The volume per atom of Mn2FeTe3 (R-3c) as a function of biaxial strain in the (0001) plane: locating a target value

Our question concerns Mn2FeTe3 (R-3c): which biaxial strain in the (0001) plane yields a volume per atom of 20.0 Å³ within 0.1 Å³? We proceed by running PBEsol calculations in VASP. Since calculations could be done at -3, -1.5, 0, +1.5 and +3 % only, the question must be answered among these values.

A first calculation at -1.5 % yields 18.5 Å³.

With the value too low, the relevant fact is that stretching a crystal usually gives it more volume. Accordingly the next run uses +1.5 %, giving 19.5 Å³.

Fitting a straight line to the last two runs puts the target at about +3.0 %. We take +3 %, as close as we can get, and find 20.0 Å³.

The result is therefore acceptable and no further runs are needed.